**Setting the volume per atom of Cs2LiScCl6 (R-3m) by adjusting the biaxial strain in the (10-10) plane**

At which biaxial strain in the (10-10) plane does the volume per atom of Cs2LiScCl6 (R-3m) reach 28.06 Å³, within 0.07 Å³? Calculations with PBEsol in Quantum ESPRESSO 7.5 answer this. Runs are possible at 0, +1.2, +2.4 and +3.6 % and at no other setting.

A first run is made at 0 %, and it gives 26.66 Å³. The value so far is too low. Since stretching a crystal usually gives it more volume, the next setting to try is +2.4 %, which gives 27.56 Å³. The linear estimate from the last two runs is about +3.7 %. The closest setting we can use is +3.6 %, and there the result is 28.02 Å³. That result is close enough to 28.06 Å³, and the search stops after three runs.